The question is which of 13 films with (010) faces has an ionisation energy of 5.978 eV, within 0.070 eV. The ionisation energy is calculated one candidate at a time with PBE in GPAW.

The candidates and their band gaps, known from earlier calculations, are shown in the table below.

```
candidate         crystal structure    film  band gap (eV)
AlGa3InAs5(010)                  Cm   6.2 Å            0.5
GeSn2Te2Se(010)              P2_1/m   6.5 Å            0.6
AlInO3(010)                      Cc  12.3 Å            2.1
Mg2Cd3Te4Se(010)                 Cm   9.2 Å            1.8
MgSiP2(010)                  Pna2_1   8.1 Å            1.6
Zn4Te2SeS(010)                   Cm   8.3 Å            1.9
ZrHfSe4(010)                 P2_1/m   7.9 Å            0.8
Cs2BrCl(010)                   C2/m   7.7 Å            3.6
BeCd2Se2S(010)                 Imm2  12.3 Å            1.4
MgTi2O5(010)                   Cmcm   9.8 Å            2.5
Sr2ZnWO6(010)                P2_1/c   8.5 Å            2.3
Ga3SbAs2(010)                  Imm2  12.5 Å            0.6
Al2GaSbAs2(010)                  Cm   8.4 Å            1.0
```

Earlier results indicate a rule for films with (010) faces. Those with a larger band gap mostly show a higher ionisation energy. The search relies on this rule.

First, Zn4Te2SeS(010) is calculated. The result is 5.522 eV. Too low, so we move to a larger band gap. The candidate is MgTi2O5(010), at 2.5 eV. The calculation yields 7.601 eV. From a linear estimate through the last two points, the target lies at a band gap of about 2.0 eV. AlInO3(010), at 2.1 eV, comes closest and returns 6.511 eV. The search does not find the wanted crystal. Its band gap is expected between 1.9 eV and 2.1 eV, according to the results and the guiding rule. No untried candidate has a band gap in that interval. The best result so far belongs to Zn4Te2SeS(010), with 5.522 eV. This conclusion rests on three runs in total.